To find which of 8 crystals of space group P3m1 reaches a minimum direct gap of 1.17 eV within 0.04 eV, the candidates are calculated one by one with PW91 in VASP 6.6.1. All calculations start from structures relaxed earlier with PBE.

Already known for all candidates, the mean atomic mass is collected in the table below.

```
candidate  mean atomic mass (u)
Ti2Si3C5                     24
SnPb2SeS2                   113
SnPb2Se2S                   121
NaBiTe2                     122
AlBN2                        16
Hf2Si3C5                     50
Zr2Si3C5                     33
MgCdTe2                      98
```

The choice of the next candidate draws on earlier results for crystals of space group P3m1: there, a higher mean atomic mass mostly accompanies a smaller minimum direct gap.

With Zr2Si3C5 as the first candidate, the result is 0.90 eV. The result is too low, so the next candidate should have a lower mean atomic mass: Ti2Si3C5, at 24 u, which gives 1.16 eV. Here the tolerance is met, and this crystal is the one that was looked for.